At what number of layers does SnS2 (P6_3mc) reach a minimum direct gap of 1.66 eV, to within 0.01 eV? To find out, we run RPBE+D3 calculations in PySCF at several settings. We started from structures that had been relaxed with PBE+D3(BJ). The settings available for a run are 1, 2, 3 and 4 layers, and nothing in between.

We start at 4 layers and get 1.61 eV.

With the first run at the end of the range already too low, every remaining candidate lies on one side. The workflow picks 2 layers and obtains 1.75 eV.

The results at 2 layers and 4 layers lie on either side of the target. A run at 3 layers, between them, gives 1.66 eV.

That is close enough to 1.66 eV, and the search ends after three runs.